The goal is a change in volume per atom of -2.374 % for NbW (Cmmm), within 0.200 %. We look for the pressure that gives it. The runs use PBE in VASP 6.6.1. Nothing between the listed points is computed. The available settings are 3, 6, 9 and 12 GPa.

At 9 GPa, the first run gives -3.498 %. The result is too low. We need a second point to see the trend. At 6 GPa we get -2.400 %. This meets the target -2.374 % within the tolerance. No more runs are needed.